We search 13 crystals of two elements for one with a volume per atom of 16.89 Å³ to within 1.00 Å³, computing each candidate in turn with r2SCAN in the unnamed plane-wave code.

The table lists each candidate with its known mean atomic mass.

```
candidate    structure  mean atomic mass (u)
SnS               Pnma                    75
KI         zinc blende                    83
MgSi            P4/mmm                    26
BeO           wurtzite                    13
MgTe         rock salt                    76
Al3Ir       Cu3Au type                    68
ZnS           P6_3/mmc                    49
SrY2             Pn-3m                    88
TiO2              Pbcn                    27
CdTe         NiAs type                   120
Nb3Sn       Cu3Au type                    99
LiCl         CsCl type                    21
NiGe         CsCl type                    66
```

Prior data on crystals of two elements link a higher mean atomic mass with a larger volume per atom in most cases. This relation directs the search. The first candidate is KI, with a volume per atom of 62.34 Å³. Too high: the next candidate needs a lower mean atomic mass. BeO, at 13 u, yields 6.85 Å³. The last two results, joined by a straight line, point to a mean atomic mass of roughly 26 u. MgSi, with 26 u, is nearest among those left and returns 17.36 Å³. After three runs, this crystal is identified as the one sought.